**Finding a crystal with a required mean nearest-neighbour distance among crystals of space group C2/m**

Our question is which of 11 crystals of space group C2/m has a mean nearest-neighbour distance equal to 2.5917 Å, within a tolerance of 0.0400 Å. We answer it by calculating one candidate at a time, with LDA in CP2K 2026.2.

Before we begin, we collect the known values of mean atomic mass for all candidates in a table.

```
candidate	mean atomic mass (u)
Bi4INO4	104.08
Ni3Sn2Bi2	118.78
Ga3Tl5	153.88
In2O3	55.53
Al6Ga	33.09
CdSnO3	55.82
Pb7TeSe6	146.56
Zr5TiN6	49.00
CdSn3O4	66.57
CdSnI2Br2	107.45
In4GeO8	50.76
```

Among crystals of space group C2/m, a higher mean atomic mass has mostly gone together with a larger mean nearest-neighbour distance in earlier results. This helps us decide which candidate to try next. The first candidate is CdSnO3, with a calculated mean nearest-neighbour distance of 2.0246 Å. We are below the target, so we look for a higher mean atomic mass. The choice falls on Ni3Sn2Bi2, with 118.78 u, which gives 2.5833 Å. Its value matches the target of 2.5917 Å within the tolerance, so this crystal is the one we sought.